**Au2IO3 (R-3m): finding the right pressure for a target lattice parameter a**

Task: tune the pressure until Au2IO3 (R-3m) has a lattice parameter a of 6.322 Å, within 0.020 Å. All runs are PBEsol in SIESTA. The available settings are limited to 0, 4, 8 and 12 GPa, and the answer must be sought among these.

At 12 GPa the first run comes out at 6.177 Å. The value so far is too low. Since pressure usually shortens the lattice parameters, the next run uses 8 GPa, which gives 6.322 Å. That matches 6.322 Å within the tolerance. Search finished.